## Strain along [110] under uniaxial stress as a means to set the transverse strain of Al (fcc)

For Al (fcc), the transverse strain is to reach 0.33 %, within 0.03 %. The strain along [110] under uniaxial stress needed for this is found with PET-MAD-S 1.6 calculations in UPET. Values can be obtained at -1, -0.5, +0.5 and +1 %, but not in between.

At +1 %, the first run gives −0.34 %. So far the value is too low. It is known that a crystal that is stretched in one direction usually shrinks across it. The search therefore moves to +0.5 %, which gives −0.18 %. A linear estimate from the last two runs puts the target near −1.09 %. The closest available setting is −1 %, which gives 0.34 %. This meets the target of 0.33 % within the tolerance. The search is complete.